# Search among films that contain gallium for a target band gap

Calculations with PBEsol in VASP 6.6.1 are made for one candidate after another, to find which of 13 films that contain gallium has a band gap of 1.237 eV within 0.060 eV.

The mean nearest-neighbour distance of every candidate is known from previous calculations and is tabulated as follows.

```
candidate           crystal structure                     film  mean nearest-neighbour distance (Å)
Ga2SbAs(110)                        –   8 Å, Sb at the surface                                 2.47
MgAlGaO4(11-20)                   R3m                    6.3 Å                                 1.86
BaLiGaP2(100)                   I-4m2                    6.0 Å                                 2.54
Al2GaSb3(100)                    Imm2                    8.7 Å                                 2.65
Al2Ga2SbP2Cl3(100)                  –  10 Å, Sb at the surface                                 2.37
ZnGa2(0001)                         –   7 Å, Ga at the surface                                 2.61
GaIn4P5(100)                     Imm2                    8.2 Å                                 2.45
AlGa2Pt2(0001)                      –  10 Å, Al at the surface                                 2.56
Ti3AlGaSn(100)                      –   8 Å, Sn at the surface                                 2.75
ScGaN2(001)                     Fd-3m                   10.9 Å                                 2.13
Ga2AsN(010)                        Cm                   16.0 Å                                 2.06
Ga3As2N(100)                     Imm2                    5.6 Å                                 2.10
Ga3InSbAs3(010)                    Cm                    4.2 Å                                 2.46
```

The choice is guided by earlier results for films that contain gallium: in these, a larger mean nearest-neighbour distance mostly accompanies a smaller band gap. The search begins with AlGa2Pt2(0001). Its band gap is calculated as 0.000 eV. As the value is below the target, ScGaN2(001) is tried next, having a smaller mean nearest-neighbour distance (2.13 Å). It yields 1.259 eV. With the target at 1.237 eV, this result is close enough, and the search concludes with this crystal.